The task is to pick, from 12 crystals of space group P-4m2, the one whose volume per atom is 30.28 Å³ within 0.80 Å³. We work through the candidates one by one, using r2SCAN in VASP.

Here is the mean atomic mass of each candidate, known before the search begins.

| candidate | mean atomic mass (u) |
|---|---|
| BeCdSe2 | 69.84 |
| HfSiC2 | 57.65 |
| In4Sb3P | 106.94 |
| ScInN2 | 46.95 |
| Hg2TeS | 140.21 |
| LiInSe2 | 69.93 |
| Ca3LaSi8 | 40.32 |
| Mn3PtO | 75.18 |
| ScNbO4 | 33.64 |
| In3AuP2Te2 | 107.32 |
| Al2Ni2CuPt | 71.66 |
| CdSnSe2 | 97.27 |

For crystals of space group P-4m2, earlier results suggest that a higher mean atomic mass usually goes with a larger volume per atom. This helps us decide which candidate to try.

First up is HfSiC2, for which we obtain 13.05 Å³. To bring the value up toward the target, we try In3AuP2Te2, with a higher mean atomic mass of 107.32 u. The result is 29.37 Å³. Too low. The next candidate should have a higher mean atomic mass, so we take Hg2TeS, at 140.21 u, and get 30.69 Å³. This lies within the tolerance, so the search ends with this crystal.